At which biaxial strain in the (001) plane does the volume per atom of Fe3Co2 (I4/mmm) reach 11.22 Å³, within 0.01 Å³? This is answered with PBEsol calculations in VASP. The available settings are limited to 0, +0.75, +1.5 and +2.25 %.

Run 1 at 0 % yields 10.99 Å³. The result so far is too low, and stretching a crystal usually gives it more volume. This points to +1.5 %, which gives 11.15 Å³. A straight line through the last two runs reaches the target at about +2.16 %. The nearest available setting, +2.25 %, gives 11.22 Å³. The result lies within tolerance. Total: three runs.